## Maximum zone-centre phonon frequency without LO shift across crystals that contain selenium: search for a target value

Which of 12 crystals that contain selenium has a maximum zone-centre phonon frequency without LO shift of 329.1 cm⁻¹, within 7.0 cm⁻¹? The maximum zone-centre phonon frequency without LO shift is calculated with PET-MAD-S 1.6+D3(BJ) in UPET, one candidate at a time.

Known values of the volume per atom, from earlier calculations, for each candidate:

```
candidate     structure  volume per atom (Å³)
Bi2Sb2Te3Se3       C2/m                30.811
W3MoTe4Se4         Pmm2                23.385
GaInSe2             R3m                26.740
ZnSnSe2             R3m                27.298
BiSb3Te3Se3         R3m                30.341
WMoSe3S              Pm                20.121
Sn4Se3S5           P3m1                24.088
InSe               C2/m                26.880
In2Ag2Te3Se          C2                31.809
MgHgTeSe            R3m                30.545
ZrHf3Se2S6           Pm                23.155
CdHgTeSe            R3m                31.687
```

For crystals that contain selenium, a larger volume per atom has mostly gone with a lower maximum zone-centre phonon frequency without LO shift in earlier results. The choice is guided by that. First up: InSe, with a maximum zone-centre phonon frequency without LO shift of 226.9 cm⁻¹. That is too low, so a crystal with a smaller volume per atom is next: ZrHf3Se2S6, whose volume per atom is 23.155 Å³. It gives 325.0 cm⁻¹. This crystal is the one sought, matching 329.1 cm⁻¹. The search ends after two runs.